At what biaxial strain in the (001) plane does the in-plane stress of GaP (zinc blende) come to -1.135 GPa, within 0.200 GPa? This is settled by calculations with SIESTA 5.4.2 using LDA. It should be kept in mind that the available settings are limited to -1, -0.5, +0.5 and +1 %.

At +0.5 %, the initial calculation yields 0.719 GPa. The result so far was too high, and since more stretching needs more tensile stress, the next run used -0.5 %, which gave -0.744 GPa.

Linear estimation from the two most recent results places the target near -0.77 %. The closest setting on offer is -1 %, where the result is -1.503 GPa. No available setting satisfies the target of -1.135 GPa. The results for the adjacent settings -1 % and -0.5 % lie on either side of it without coming within the tolerance, and the nearer of them, -1 %, gives -1.503 GPa. Interpolating linearly between the two suggests that the target would be reached at about -0.76 %.